Calculations with LDA in Quantum ESPRESSO 7.5 were used to determine the biaxial strain in the (0001) plane for which Mo4Se5S3 (P3m1) reaches a minimum direct gap of 1.263 eV, within 0.020 eV. Before the calculations, the structures were relaxed with a different method, PBE+D3(BJ). The available runs are restricted to -1.6, -0.8, 0, +0.8 and +1.6 %, and intermediate settings were not computed.

The search began at -1.6 %, where the value is 1.314 eV. With the first run at an extreme setting giving too high a value, there was only one way to go, and -0.8 % was run next, giving 1.218 eV. The search ends without a match. The settings -1.6 % and -0.8 % are neighbours, and the target of 1.263 eV falls between their results, yet both miss the tolerance. The closest result, 1.218 eV, comes from -0.8 %. Interpolating linearly between the two suggests about -1.17 %.